## Finding the pressure that gives MgTa2O6 (P4_2/mnm) a chosen band gap

For MgTa2O6 (P4_2/mnm), we search for the pressure that brings the band gap to 4.87 eV, accepting any result within 0.01 eV. All runs use HSE06@PBE in GPAW. All calculations start from structures previously relaxed with PBEsol. Runs are available at 0, 4, 8, 12 and 16 GPa and at no other settings.

We begin at 0 GPa and obtain 4.80 eV.

With the starting setting at the edge of what is available and its result below the target, the search can only proceed in one direction. It moves to 4 GPa, where the calculation returns 4.86 eV. That is within the tolerance, and the search stops here, after two runs in total.